Runs at different values of the biaxial strain in the (110) plane were performed with Tersoff in LAMMPS 22 Jul 2025 in order to bring the minimum optical phonon frequency of GaAs (zinc blende) to 355.3 cm⁻¹, within 0.9 cm⁻¹. Only the settings -2, -1, +1 and +2 % could be sampled in the runs.

A first run at -1 % gives 353.2 cm⁻¹. As the value is too low and one run gives no indication of the direction to take, the calculation is repeated at -2 %, yielding 355.5 cm⁻¹. This result meets the target within the tolerance. The search was accordingly concluded, two runs having been made in all.